The question addressed here is which of 8 sheets that contain chlorine reaches an ionisation energy of 8.10 eV, allowing a deviation of 0.06 eV. Candidates were calculated singly with LDA in SIESTA 5.4.2. All calculations start from structures relaxed with PBE+D3(BJ).

Values of the band gap from earlier calculations are available for all candidates and are shown in the table.

| candidate | form | band gap (eV) |
|---|---|---|
| MgZnCl4 | single layer | 5.0 |
| NbS2Cl2 | 2 layers | 1.4 |
| ZrCl2 | single layer | 1.0 |
| Li2ReCl6 | 2 layers | 0.7 |
| CuTe2Cl | single layer | 0.9 |
| Zr2TiSnN4Cl4 | single layer | 1.3 |
| Re3S4Cl | 2 layers | 1.3 |
| Re3Se4Cl | 2 layers | 1.1 |

In earlier results for sheets that contain chlorine, crystals with a larger band gap have mostly shown a higher ionisation energy. This observation is used to choose among the candidates.

The first candidate is NbS2Cl2, whose ionisation energy comes out as 5.70 eV.

The value lies below the target. MgZnCl4, whose band gap is larger at 5.0 eV, is therefore calculated next and gives 8.14 eV.

This is the crystal that was looked for, and the search concludes after two runs.